Selection among crystals of space group Pmmm that contain sulfur by lattice parameter a

Target: lattice parameter a = 4.30 Å ± 0.04 Å. Candidates: 13 crystals of space group Pmmm that contain sulfur. Method: SevenNet-0 in SevenNet, one candidate per run. Known mean atomic mass of the candidates:

```
candidate   mean atomic mass (u)
Ge4TeSeS2                   70.2
Sn3Pb3Te5S                 137.3
Hg4TeSeS2                  134.1
SrCuSO                      49.8
Cd3Pb3Te5S                 135.7
Sn4TeSe2S                   99.1
Sr2Zr2S3O3                  50.2
CuPbSO                      79.7
CdPb3S4                    107.8
Hg3Pb3Te5S                 157.8
CaCuSO                      37.9
Pb4SeS3                    125.5
HfTi2VS8                    48.5
```

Rule from earlier results, limited to crystals of space group Pmmm that contain sulfur: a higher mean atomic mass mostly goes with a larger lattice parameter a. This rule guides the choice.

1. Run 1: CuPbSO, 3.92 Å.
2. The value is below the target, which calls for a higher mean atomic mass. Pb4SeS3, at 125.5 u, gives 4.28 Å.

This is the crystal sought. The search is complete after two runs.